Among 12 crystals of three elements, I searched for one whose mean nearest-neighbour distance is 2.26 Å to within 0.02 Å. Each candidate was calculated separately with r2SCAN+rVV10 in the unnamed code.

The candidates and their known mean atomic mass are as follows.

| candidate | mean atomic mass (u) |
|---|---|
| V3Ga3As8 (P-6) | 68.7 |
| Sc3InN4 (Pmmm) | 38.2 |
| YNiSb (half-Heusler) | 89.8 |
| AlInO3 (cubic perovskite) | 38.0 |
| InNi2Cu (I4/mmm) | 73.9 |
| MnCo5Ni2 (I4/mmm) | 58.4 |
| ZnWO4 (C2/c) | 52.2 |
| Ni3PdSi4 (Pm) | 49.4 |
| V3Ga3P8 (P-6) | 43.6 |
| La2Zr2O7 (Fd-3m) | 52.0 |
| Ti3Co7Mo3 (R3m) | 64.9 |
| Al5As3P2 (R3m) | 42.2 |

Earlier results for crystals of three elements show that those with a higher mean atomic mass mostly have a larger mean nearest-neighbour distance. I use this to guide the choice.

I started with YNiSb and obtained 2.73 Å.

The result is above the target. Next came MnCo5Ni2, with a lower mean atomic mass of 58.4 u, which gave 2.49 Å.

To bring the value down, I picked V3Ga3P8, with a lower mean atomic mass (43.6 u), and got 2.30 Å.

Linear estimate: mean atomic mass of about 40.5 u. Nearest remaining candidate: Al5As3P2, 42.2 u. Result: 2.40 Å.

Against the rule of thumb, Al5As3P2 moved away from the target. Since the mean atomic mass does not decide everything, I carried on. Since the value exceeds the target, I took AlInO3, whose mean atomic mass is lower at 38.0 u. The result was 1.98 Å.

The two latest results, joined by a straight line, point to a mean atomic mass of roughly 40.8 u. I chose Sc3InN4, whose mean atomic mass of 38.2 u is closest, and got 2.25 Å.

This is the crystal the search was meant to find, and no further candidates need checking.